At what pressure is the lattice parameter a of Sc3InN4 (C2/m) equal to 10.6437 Å, within 0.0060 Å? We settle this with PBE calculations in SIESTA 5.4.2. Keep in mind that the runs are limited to 0, 1.5, 3, 4.5 and 6 GPa.

A first run at 0 GPa comes out at 10.6983 Å. The current value is too high. From physics, pressure usually shortens the lattice parameters, so the search moves on to 3 GPa. The result is 10.6406 Å. That meets the target, so we stop after two runs.